For AlIn4As5 (Cm), we search for the share of In replaced by Ga that gives a density of 4.957 g/cm³, within 0.010 g/cm³. Each run uses PBE in VASP 6.6.1. Only 0, 37.5, 62.5 and 87.5 % are available as settings for the runs.

We start at 62.5 % and get 4.886 g/cm³.

This is too low, and one run does not show which way to go, so we try 0 % next. It gives 5.032 g/cm³.

A straight line through the last two runs reaches the target at about 32 %. The nearest available setting is 37.5 %, which gives 4.954 g/cm³.

This meets the target of 4.957 g/cm³ within the tolerance, which ends the search after three runs.

For reference, the next table shows each run from this page in the order in which it was made.

```
share replaced (%)	density (g/cm³)
62.5	4.886
0	5.032
37.5	4.954
```